To find the pressure giving Ge2Sb2Te5 (P-3m1) a density of 6.701 g/cm³ (tolerance 0.030 g/cm³), a series of rev-vdW-DF2 calculations was run in VASP. Calculations are available only at the following settings: 0, 1, 2, 3 and 4 GPa.

The search starts at 0 GPa, with a result of 6.277 g/cm³. So far the value is too low. It is known that pressure raises the density. The next setting is therefore 1 GPa, which gives 6.431 g/cm³. The linear estimate is 2.8 GPa. The next run is therefore at 3 GPa, and it gives 6.694 g/cm³. The deviation from the target is within the tolerance, which ends the search.